The biaxial strain in the (001) plane is to be found at which BaSrTiPbO6 (Pmm2) has a minimum direct gap of 1.47 eV, within 0.02 eV. Calculations are done with PBE in CP2K. Relaxation of the structures was done earlier, with r2SCAN, a different method. Calculations are possible at 0, +0.8, +1.6 and +2.4 % and at no other setting.

The first run is made at 0 %. Result: 1.78 eV. An extreme setting was used first and produced a result above the target. Only one side of the range is left to search. +0.8 % gave 1.67 eV. A straight line through the two latest results meets the target at about +2.25 %. The setting +2.4 % is taken as nearest and gives 1.47 eV. The target of 1.47 eV is met within the tolerance. The search is complete after three runs.

The table below lists the runs described above, in the sequence in which they were performed.

```json
[
  {"strain (%)": 0, "minimum direct gap (eV)": 1.78},
  {"strain (%)": 0.8, "minimum direct gap (eV)": 1.67},
  {"strain (%)": 2.4, "minimum direct gap (eV)": 1.47}
]
```